The question is which of 14 crystals that contain zirconium reaches a formation energy of -0.98 eV/atom, to within 0.10 eV/atom. Each candidate is calculated separately with PBE, using the unnamed plane-wave code.

For every candidate, the mean atomic mass is already known. It is listed in the table below.

```
candidate            mean atomic mass (u)
Zr2HfTiO8 (Pmm2)                     44.7
ZrTiSn2O6 (Pmm2)                     47.3
ZrRuN2 (P-3m1)                       55.1
Zr8CN7 (C2/m)                        52.5
ZrPtP2 (P4/nmm)                      87.1
Ba3Zr2HfO9 (P4/mmm)                  61.1
BaSrZrSnO6 (F-43m)                   53.1
Zr3C2 (P6_3/mmc)                     59.5
ZrTi3VN5 (I4mm)                      35.6
ZrHf2Nb2N5 (Imm2)                    70.4
ZrTiSi2Ge2 (F222)                    56.8
ZrTiO4 (Cmmm)                        33.8
Zr2Sn3O10 (Cmmm)                     46.6
ZrO2 (Pca2_1)                        41.1
```

To decide which candidate to try, we use what is known about crystals that contain zirconium. Earlier results show that those with a higher mean atomic mass mostly have a higher formation energy.

First, ZrTiO4 is calculated. The result is a formation energy of -3.16 eV/atom. The result is below the target. The next choice is a crystal with a higher mean atomic mass: ZrHf2Nb2N5, at 70.4 u. It gives -1.40 eV/atom. The value is short of the target, so a crystal with a higher mean atomic mass comes next. For ZrPtP2, with 87.1 u, the result is -0.78 eV/atom. The search stops after three runs without a result. According to the results so far and the guiding rule, the mean atomic mass of the wanted crystal should lie between 70.4 u and 87.1 u. No candidate left untried lies within this interval. The closest value came from ZrPtP2: -0.78 eV/atom.